### Choosing the thickness of a film with (001) faces for TiO2 (I4_1/amd) to reach a set band gap

We want to find the thickness of a film with (001) faces at which TiO2 (I4_1/amd) has a band gap of 1.600 eV, allowing a tolerance of 0.020 eV. The calculations use PBE in GPAW 26.7.0. Before these calculations, all structures were relaxed with PBEsol. We were able to run the calculations at 4.8, 7.2, 9.6 and 11.9 Å, and at no other settings.

A first calculation at 4.8 Å gives a value of 1.879 eV.

Since the value from the first run is too high and that run already used the end of the range, every remaining candidate lies on one side. The next candidate, 7.2 Å, gives 1.602 eV.

The result is close enough to the target of 1.600 eV, and the search stops after two runs.